## Dependence of the minimum direct gap of MgZn4S5 (I-4) on thickness of a film with (100) faces

For MgZn4S5 (I-4), the thickness of a film with (100) faces is sought at which the minimum direct gap equals 2.136 eV, with a tolerance of 0.010 eV. The values are obtained from calculations with r2SCAN+rVV10 in VASP 6.6.1. Prior to these calculations, the structures were relaxed with PBEsol. The set of permitted settings comprises 4.3, 8.6, 12.8 and 17.1 Å and nothing beyond these.

The search begins at 12.8 Å, where the result is 2.097 eV.
This value is too low, and a single run does not indicate in which direction to proceed. A second run is therefore made at 17.1 Å, giving 2.078 eV.
Since the last change led away from the target, a setting on the other side, 8.6 Å, is tried next. It gives 2.133 eV.
The result is therefore close enough to the target of 2.136 eV, and the search ends after three runs.